Which biaxial strain in the (001) plane brings Ga2O3 (C2/m) to the desired minimum direct gap

At which biaxial strain in the (001) plane does the minimum direct gap of Ga2O3 (C2/m) reach 2.281 eV, within 0.030 eV? To answer this I ran calculations with PBEsol in VASP 6.6.1. Runs are possible only at the following settings: -3, -2, -1 and 0 %.

At 0 %, the first calculation gave 2.232 eV. −2 % was tried next, because the first run, made at the end of the range of settings, gave a value that was too low and left candidates on one side only. It gave 2.464 eV. As the runs at −2 % and 0 % lie on either side of the target, the next run was at −1 %, between them, giving 2.360 eV. The search ends without a suitable setting. Between the neighbouring settings −1 % and 0 %, the results enclose 2.281 eV, yet both fall outside the tolerance. The nearest is 0 %, at 2.232 eV, and linear interpolation places the target at roughly −0.4 %.